The question here is at which biaxial strain in the (110) plane the Fermi velocity of AlPt3 (Cu3Au type) reaches 3.98 ×10⁵ m/s, within 0.01 ×10⁵ m/s, and we answer it with LAK calculations in VASP. We're limited here, because the only settings available for a run are -1.6, -0.8, 0, +0.8 and +1.6 %.

Beginning at 0 %, the result is 3.89 ×10⁵ m/s.

That is too low, and from a single run we can't tell which way to move, so the second run goes at -0.8 %. It gives 3.92 ×10⁵ m/s.

Drawing a straight line through the last two points puts the target near -2.40 %, so we go to -1.6 %, the closest available setting, and get 3.98 ×10⁵ m/s.

That is close enough, and with three runs made the search is finished.